The biaxial strain in the (001) plane at which NaH (rock salt) reaches a given in-plane stress

To find the biaxial strain in the (001) plane at which NaH (rock salt) has an in-plane stress of 0.264 GPa (within 0.060 GPa), calculations were run with SCAN using GPAW. The settings covered by the runs are -1, -0.5, +0.5 and +1 %. No other settings can be checked with this data.

A first run is made at +1 %. It gives 0.537 GPa.

The value so far is too high. Since more stretching needs more tensile stress, the next run uses -0.5 %, which gives -0.294 GPa.

Following a straight line through the two most recent runs, the target would be met at roughly +0.51 %. At +0.5 %, the nearest setting, the result is 0.277 GPa.

That lies close enough to the target of 0.264 GPa, so no further runs are needed.